This section finds the biaxial strain in the (001) plane giving Hf2Ti3N5 (C2/m) a volume per atom of 10.41 Å³, within 0.03 Å³, using PET-MAD-S 1.6 calculations in UPET. Runs exist for -1, 0, +1 and +2 % only. Other settings are not covered.

Run 1: 0 %, result 10.47 Å³. -1 % is chosen next. The value so far is too high, and stretching a crystal usually gives it more volume. The run with -1 % gives 10.33 Å³. The target 10.41 Å³ is bracketed but not met. The results for -1 % and 0 %, two neighbouring settings, both miss the tolerance. 0 % is the closer of the two, with 10.47 Å³. A linear fit through both results meets 10.41 Å³ at about -0.4 %.